Finding the shear strain between [010] and [001] that gives HfTa2NbC4 (P2/m) a chosen mean nearest-neighbour distance

For HfTa2NbC4 (P2/m), which shear strain between [010] and [001] gives a mean nearest-neighbour distance of 2.220 Å? Within 0.001 Å is close enough. Calculations with PET-OMAD-S in UPET will tell. The available settings are 0, +1.5, +3 and +4.5 %. No others can be run.

To begin, we take 0 %. This yields 2.227 Å.

Starting at an extreme setting gave a value that was too high. Only one direction is now open. The next run uses +3 % and returns 2.211 Å.

From the last two runs, a linear estimate gives roughly +1.3 %. The closest setting we can use is +1.5 %. There the value is 2.220 Å.

This is within the tolerance, so the search ends.